## Choosing the biaxial strain in the (100) plane for a set mean nearest-neighbour distance in Ge2TeS (Cm)

This search looks for the biaxial strain in the (100) plane that gives Ge2TeS (Cm) a mean nearest-neighbour distance of 2.5567 Å ± 0.0020 Å. The runs are made with PBEsol in the unnamed code. Results can be obtained at -3, -2, -1 and 0 % only.

The search begins at 0 %, which gives 2.5918 Å.

So far the value is too high. It is known that stretching a crystal usually moves its atoms apart. This points to -2 % as the next setting. The result is 2.5702 Å.

The linear estimate from the last two runs is about -3.2 %. The next run uses the nearest available setting, -3 %, and gives 2.5579 Å.

This is within the tolerance. The search ends.